The task is to find, among 10 crystals that contain selenium, a crystal with an effective electron mass of 0.237 mₑ, within 0.010 mₑ. Candidates are calculated one at a time with TASK in GPAW. All structures were relaxed with r2SCAN before these calculations.

Earlier calculations give the following values of minimum direct gap for the candidates.

| candidate | structure | minimum direct gap (eV) |
|---|---|---|
| LiAlSe2 | R3m | 2.464 |
| Ge5SnTeSe5 | P3m1 | 0.982 |
| GaAuHg2Se3S | Cm | 0.497 |
| Sc2GeTe2Se2 | I-4m2 | 1.280 |
| BeCdSeS | Pmm2 | 2.970 |
| GaAuSiSe4 | I-4 | 2.174 |
| GaAgSiSe4 | I-4 | 3.095 |
| AgBSe2 | I-42d | 2.771 |
| Sr3Te2Se | P-6m2 | 3.964 |
| MgAg2SnSe4 | I-42m | 1.077 |

Earlier results for crystals that contain selenium show that a larger minimum direct gap mostly comes with a larger effective electron mass. This trend guides the choice of candidates. The first candidate is Sc2GeTe2Se2, with a calculated effective electron mass of 0.520 mₑ. This is above the target, so the next candidate has a smaller minimum direct gap: GaAuHg2Se3S, with a minimum direct gap of 0.497 eV. It gives 0.088 mₑ. Drawing a straight line through the two latest results gives a minimum direct gap of roughly 0.767 eV. Among the candidates left, Ge5SnTeSe5 (0.982 eV) is closest and gives 0.228 mₑ. This lies inside the tolerance, which identifies this crystal as the one sought.